**A beginner's guide to choosing among crystals that contain niobium by density of states near the Fermi level**

Which of 13 crystals that contain niobium has a density of states near the Fermi level of 1.4 states/eV per atom, within 0.1 states/eV per atom? We calculate the density of states near the Fermi level with PBE in ABINIT, one candidate at a time. The table below lists the mean nearest-neighbour distance of each candidate, taken from earlier calculations.

```
candidate          mean nearest-neighbour distance (Å)
NbRu (CsCl type)                                2.7486
Nb2AsC (P6_3/mmc)                               2.3441
NbPtIrW (Pmm2)                                  2.7762
TiNbSi2 (P-6m2)                                 2.6792
NbWSi4 (P4/mmm)                                 2.6531
HfNb5 (P2/m)                                    2.8457
Nb2PC (P3m1)                                    2.1686
NbMo (Cmmm)                                     2.7810
Nb2WMo (Pmm2)                                   2.7757
NbW5 (Cmmm)                                     2.7506
NbRu (P4/mmm)                                   2.7573
Ta2NbRu3 (P4/mmm)                               2.7109
Ta2NbN3 (P-62m)                                 2.1002
```

For crystals that contain niobium, earlier results suggest that a larger mean nearest-neighbour distance usually goes with a higher density of states near the Fermi level. This helps us decide which candidate to try. First up is Ta2NbN3, for which we obtain 0.1 states/eV per atom. We are below the target, so we go to HfNb5, whose mean nearest-neighbour distance of 2.8457 Å is larger. This gives 1.4 states/eV per atom. We are now close enough to the target of 1.4 states/eV per atom, and this crystal is the one we wanted.